### Pressure as a route to a target density in ZnCdSe2 (P3m1)

To find the pressure that brings the density of ZnCdSe2 (P3m1) to 5.83 g/cm³ within 0.03 g/cm³, runs with Stillinger-Weber in LAMMPS 22 Jul 2025 are made at several settings. Runs could be performed at 0, 2, 4 and 6 GPa and at no other settings.

The search begins at 4 GPa, which gives 5.90 g/cm³.

The value so far was too high. Since pressure raises the density, the next run moved to 2 GPa, which gave 5.74 g/cm³.

In the end, none of the available settings is suitable. The target of 5.83 g/cm³ sits between the results of 2 GPa and 4 GPa, neither of which is close enough. The best available is 4 GPa, at 5.90 g/cm³, while linear interpolation points to about 3.1 GPa.